For Ge2SiN4 (P2_1/m), the biaxial strain in the (001) plane is sought at which the volume per atom comes to 11.826 Å³ (within 0.010 Å³). The runs use r2SCAN in VASP. Only the settings 0, +0.5, +1 and +1.5 % are available for runs.

At 0 % the first run gives 11.675 Å³. The result so far is too low. As stretching a crystal usually gives it more volume, the search moves to +0.5 %, which yields 11.748 Å³.

By a straight line through the last two points, the target lies at about +1.03 %. +1 % is nearest and gives 11.820 Å³. The result is close enough to 11.826 Å³, and the search is complete after three runs.